**Screening single layers for a chosen ionisation energy**

I searched 9 single layers for one with an ionisation energy of 4.8 eV, allowing 0.1 eV either way. The ionisation energy of each candidate came from a separate PBE calculation in PySCF. Earlier calculations give the band gap for every candidate, listed here:

| candidate | band gap (eV) |
|---|---|
| Pt2TeS3 | 1.429 |
| PtTeS | 0.630 |
| GeSnBrN | 0.882 |
| Sn2BrN | 0.707 |
| BiSb3Te6 | 0.697 |
| GaN | 2.136 |
| PbPS3 | 1.956 |
| BiBr3 | 2.938 |
| BN | 4.654 |

Among single layers, a larger band gap has mostly gone with a higher ionisation energy in earlier results. I used that to guide the choice. The first candidate is BN, and its ionisation energy comes out at 5.8 eV. Too high, so the next choice is a crystal whose band gap is smaller. That is BiBr3, at 2.938 eV, and it comes out at 7.5 eV. This time the rule of thumb failed: BiBr3 ended up further from the target. Clearly there is more to it than the band gap, but the search continues. Since the value is too high, the next candidate is BiSb3Te6, with a smaller band gap of 0.697 eV. Its result is 5.2 eV. That is too high, so the next candidate should have a smaller band gap: PtTeS, with a band gap of 0.630 eV. It gives 4.8 eV. This crystal is the answer, since its result is within the tolerance of the target.